Problem: find the biaxial strain in the (0001) plane for which the calculated band gap of ScInO3 (R32) lies within 0.02 eV of 5.41 eV. Method: PBEsol0, in VASP. A relaxation with PBE preceded these calculations and provided the crystal structures. Only the following settings are available for runs: -4.5, -3, -1.5 and 0 %.

The first run, at −1.5 %, gives 5.15 eV. The value is below the target. With only one run we do not yet know the direction, so we try −4.5 % and obtain 5.40 eV. We have reached the target of 5.41 eV within the tolerance, which ends the search.